Which of 15 crystals that contain oxygen has a minimum direct gap of 5.569 eV, to within 0.200 eV? To answer this, candidates are calculated one after another with PBE, using PySCF. Before the present calculations, r2SCAN had been used to relax the crystal structures.

For all candidates the mean atomic mass is available in advance. The values are as follows.

| candidate | structure | mean atomic mass (u) |
|---|---|---|
| Li2O | antifluorite | 9.96 |
| LaYSc2O6 | P-3m1 | 41.37 |
| MgO | zinc blende | 20.15 |
| KTi2BiO6 | Fm-3m | 43.98 |
| LaYSc2O6 | P4/mmm | 41.37 |
| ZrHf2O6 | P-3m1 | 60.47 |
| ZrTi2Pb3O9 | P4/mmm | 63.50 |
| BaSr2Sn3O6 | C2 | 63.72 |
| Hf2SiSnO8 | I-4m2 | 52.65 |
| MgO | wurtzite | 20.15 |
| CaTiAl2O6 | R32 | 23.79 |
| SiO2 | P6_422 | 20.03 |
| BaTiO3 | R3m | 46.64 |
| Hf2SnO6 | P-3m1 | 63.52 |
| CaZrAl2O6 | R32 | 28.13 |

For crystals that contain oxygen, a higher mean atomic mass has mostly been accompanied by a smaller minimum direct gap in earlier results. This relation is used to direct the search.

The search started from LaYSc2O6 (P-3m1), for which the calculated minimum direct gap is 3.231 eV. As the value is too low, the search moved to a lower mean atomic mass, taking Li2O (9.96 u). The outcome was 5.447 eV. The result matches the target of 5.569 eV, so this is the crystal that was looked for.